## Screening crystals of space group P3m1 that contain carbon for shear modulus

Among 12 crystals of space group P3m1 that contain carbon, one with a shear modulus of 77.5 GPa, to within 5.0 GPa, is sought. Each candidate is calculated in turn with MACE-MPA-0 in MACE.

For each candidate, the volume per atom is known from earlier calculations:

| candidate | volume per atom (Å³) |
|---|---|
| Ta4NbMoC2N4 | 10.9 |
| TiTa3Nb4C4 | 13.9 |
| Nb4MoCN4 | 10.9 |
| VGaGeC | 15.4 |
| HfTiCN | 11.1 |
| Nb6WC2N5 | 11.0 |
| TiTa2VC2 | 13.0 |
| Si4GeC5 | 10.9 |
| TiVCN | 9.2 |
| Zr2NbSiC4 | 14.6 |
| SnPb3C4 | 18.3 |
| Si3PbC4 | 12.4 |

The choice among crystals of space group P3m1 that contain carbon is guided by earlier results. Within crystals of space group P3m1 that contain carbon, a larger volume per atom mostly comes with a lower shear modulus.

1. The search starts with Nb6WC2N5, which gives 118.7 GPa.
2. The result exceeds the target. TiTa2VC2, whose volume per atom is larger at 13.0 Å³, follows and gives 76.6 GPa.

The crystal matches the target of 77.5 GPa. The search ends after two runs.